Adjusting pressure to reach a target volume per atom for TiAu (CsCl type)

Question: at which pressure does the volume per atom of TiAu (CsCl type) reach 16.46 Å³, within 0.04 Å³? Answered with PBEsol calculations in VASP. Only the settings 0, 2.5, 5 and 7.5 GPa are open for runs.

At 0 GPa the calculation gives 16.72 Å³. Current value: too high. It is known that pressure lowers the volume per atom. This points to 5 GPa as the next setting, and it gives 16.19 Å³. The last two points put the target near 2.5 GPa on a straight line. Run at 2.5 GPa, the nearest available, gives 16.45 Å³. That lies close enough to the target of 16.46 Å³, and the search stops here after three runs.

The table gives every run in the order it was carried out.

```
pressure (GPa),volume per atom (Å³)
0,16.72
5,16.19
2.5,16.45
```